Finding the biaxial strain in the (010) plane at which TaW3Se8 (Pmm2) reaches a target strain normal to the plane

At what biaxial strain in the (010) plane is the strain normal to the plane of TaW3Se8 (Pmm2) -0.62 %, to within 0.06 %? We find out with r2SCAN+D3(BJ) calculations in VASP. Runs are possible only at -1.6, -0.8, +0.8 and +1.6 %.

We start at -1.6 % and get 0.60 %.

With the value too high, the search turns to +0.8 %, because a crystal that is stretched in a plane usually gets thinner across it. The run gives -0.33 %.

The last two runs, joined by a straight line, point to about +1.55 %. The next run, at +1.6 %, the nearest available setting, gives -0.63 %.

This lies within the tolerance, so the search ends after three runs.